Which of the crystals that contain gallium comes closest to the wanted effective hole mass

This search runs through 13 crystals that contain gallium to find an effective hole mass of 0.66 mₑ, allowing 0.02 mₑ. Calculations with r2SCAN in GPAW are done for one crystal at a time. All structures had been relaxed with PBEsol before these calculations.

Earlier calculations give the band gap for every candidate. The values are as follows.

| candidate | structure | band gap (eV) |
|---|---|---|
| AlGa6InAs4P4 | P1 | 1.56 |
| YGa4BN6 | P3m1 | 1.96 |
| AlGa2In2BAs6 | Cm | 0.63 |
| AlGa2As3 | I-4m2 | 1.42 |
| Ga3In3As2P4 | Cm | 0.80 |
| AlGa2As3 | P3m1 | 1.31 |
| AlGa7SbAs5P2 | Pm | 0.73 |
| Ga2CdS4 | I-4 | 2.82 |
| Al4Ga2SbAs5 | P3m1 | 0.32 |
| GaBP2 | P-4m2 | 0.63 |
| Ga4InBN6 | P3m1 | 1.17 |
| AlGa2P3 | I-4m2 | 1.92 |
| AlGaAg2S4 | I-4 | 1.97 |

Among crystals that contain gallium, a larger band gap has mostly gone with a larger effective hole mass in earlier results. The choice of candidates follows this. The calculation for AlGa2P3, the first candidate, yields 0.27 mₑ. This is too low, so a crystal with a larger band gap is next: AlGaAg2S4, with 1.97 eV. It gives 0.66 mₑ. The result matches the target of 0.66 mₑ within the tolerance. This crystal is the one looked for.